There are 11 iron-doped crystals to choose from. The target is a change in volume per atom of -0.760 %, with a tolerance of 0.060 %. The candidates are calculated one after another with PET-OMat-S in UPET 0.3.1.

The table below lists the distance to the site's neighbours of each candidate. These values come from earlier calculations.

```
candidate    crystal structure                                                                 defect  mean distance to neighbours (Å)
CaV2O5                    Pmmn                                             Fe-doped, cell of 32 atoms                           1.7913
Li4Co3OF8                   Cm                                             Fe-doped, cell of 48 atoms                           2.1180
Al6Co5Ru                P4/mmm                                             Fe-doped, cell of 24 atoms                           2.4728
AlGa5Sb3As3                 R3                                             Fe-doped, cell of 24 atoms                           2.5194
Ta2O5                     Cmmm                                             Fe-doped, cell of 28 atoms                           2.0323
TiTaAl4                   Amm2                                             Fe-doped, cell of 36 atoms                           2.7921
MgZn3O4                   Amm2                                             Fe-doped, cell of 32 atoms                           2.0485
Mo                         bcc                                             Fe-doped, cell of 32 atoms                           2.7220
ZnCu2SiTe4               I-42m                                             Fe-doped, cell of 32 atoms                           2.5678
CoRh                      Amm2  Fe-doped, −1.2% biaxial strain in the (10-10) plane, cell of 32 atoms                           2.5873
Sb                        R-3m                                             Fe-doped, cell of 32 atoms                           2.8070
```

Among iron-doped crystals, a larger distance to the site's neighbours mostly goes with a smaller change in volume per atom. This is known from earlier results. It helps us choose the next candidate.

1. The first candidate is Fe-doped MgZn3O4. Its change in volume per atom comes out as 0.360 %.
2. This result is too high. So the next candidate should have a larger distance to the site's neighbours. I chose Fe-doped Al6Co5Ru, with a distance to the site's neighbours of 2.4728 Å. It gives 0.077 %.
3. This is too high. The next choice is Fe-doped Mo, which has a larger distance to the site's neighbours of 2.7220 Å. Its result is -0.729 %.

This crystal meets the target. No further candidates need to be checked.